Tuning the uniaxial stress of AuHgSn8 (C222) by strain along [100] under uniaxial stress

The question here concerns AuHgSn8 (C222): for what strain along [100] under uniaxial stress is its uniaxial stress equal to -0.508 GPa, within 0.070 GPa? I address it with PBE, as implemented in VASP. Calculations are available only at the following settings: -1.6, -0.8, +0.8 and +1.6 %.

The run at +1.6 %, with which I began, gives 0.769 GPa. It is known that more stretching needs more tensile stress. With the current value too high, this points me towards -0.8 %, where the result is -0.387 GPa. I continued in the same direction, to -1.6 %, since the previous step had not gone far enough. The result there is -0.714 GPa. Between -1.6 % and -0.8 %, which are adjacent among the available settings, the result passes through -0.508 GPa, but neither setting gives a value within the tolerance. I therefore report -0.8 % as the closest, with -0.387 GPa. Linear interpolation places the target at about -1.10 %.